The aim is to establish the biaxial strain in the (0001) plane for which the effective hole mass of W4Se7S (P3m1) lies within 0.010 mₑ of 0.969 mₑ. To this end, runs at several settings were made with LDA in GPAW 26.7.0. All structures used here were first relaxed with rev-vdW-DF2. The available settings are restricted to 0, +0.8, +1.6 and +2.4 %, and no intermediate values can be computed.

The first run, at +0.8 %, gives 1.006 mₑ.

As the result is too high and its dependence on the setting is not yet known, a second run is carried out at +1.6 %. The value obtained is 0.943 mₑ.

Although the target of 0.969 mₑ is enclosed by the results for +0.8 % and +1.6 %, two neighbouring settings, both miss the tolerance. The best available setting is therefore +1.6 %, with 0.943 mₑ. By linear interpolation, the target would be reached at about +1.27 %.